A search over mercury-doped crystals for a target change in volume per atom

Take 12 mercury-doped crystals. We look for a change in volume per atom of 0.7 %, with a tolerance of 0.1 %. We calculate one crystal after another with MACE-MPA-0 in MACE. From earlier calculations, we already know the distance to the site's neighbours of each candidate. Here they are.

\begin{tabular}{lrrr}
\hline
candidate & crystal structure & defect & mean distance to neighbours (Å) \\
\hline
Zn4SeS3 & R3m & Hg-doped, cell of 32 atoms & 2.55 \\
Al3GaO6 & R3 & Hg-doped, cell of 40 atoms & 2.26 \\
Li2WSnO6 & R3 & Hg-doped, cell of 40 atoms & 2.19 \\
AlGa2InSb4 & Pm & Hg-doped, cell of 32 atoms & 2.80 \\
MgTe & wurtzite & Hg-doped, cell of 36 atoms & 2.89 \\
LuCu2O4 & I4\_1/a & Hg-doped, cell of 28 atoms & 2.24 \\
Sc3Al2InN6 & P3m1 & Hg-doped, cell of 36 atoms & 2.27 \\
ScGaCu2O4 & P-3m1 & Hg-doped, cell of 32 atoms & 2.34 \\
Li3TlTe3 & Pm-3m & Hg-doped, cell of 28 atoms & 2.97 \\
AlGaSbAs & Pmm2 & Hg-doped, cell of 32 atoms & 2.73 \\
ScInO3 & R32 & Hg-doped, cell of 40 atoms & 2.42 \\
Al2AsP & P3m1 & Hg-doped, cell of 36 atoms & 2.65 \\
\hline
\end{tabular}

Earlier results for mercury-doped crystals show a trend. Those with a larger distance to the site's neighbours mostly have a smaller change in volume per atom. We use this to guide the choice.

1. We start with Hg-doped Li3TlTe3. The result is −1.4 %.
2. We fell short. So we pick Hg-doped Al2AsP, which has a smaller distance to the site's neighbours of 2.65 Å. The result is 1.5 %.
3. A linear estimate from the last two points says the distance to the site's neighbours should be about 2.74 Å. The closest remaining candidate is Hg-doped AlGaSbAs, with 2.73 Å. Its result is 1.3 %.
4. Fit a line through the two latest results. It suggests a distance to the site's neighbours of roughly 2.97 Å. Among the rest, Hg-doped MgTe is closest with 2.89 Å. That gives 0.7 %.

This meets 0.7 % within the tolerance. So the search has found its crystal.